A search was made for the pressure at which the lattice parameter a of Ti3CrCN3 (Cm) equals 9.8611 Å to within 0.0040 Å, using SevenNet-l3i5 as implemented in SevenNet 0.13.0. Calculations are available only at 0, 1.5, 3, 4.5 and 6 GPa, so the search is confined to these settings.

The first calculation, at 0 GPa, gives 9.9230 Å. Because pressure usually shortens the lattice parameters, a result that is too high points to the side of the range where 1.5 GPa lies, and the run at that setting gave 9.9030 Å. According to a linear estimate from the last two runs, the target lies near 4.6 GPa. At 4.5 GPa, the nearest setting available, the calculation yields 9.8597 Å. This is close enough to the target of 9.8611 Å, and the search ended after three runs.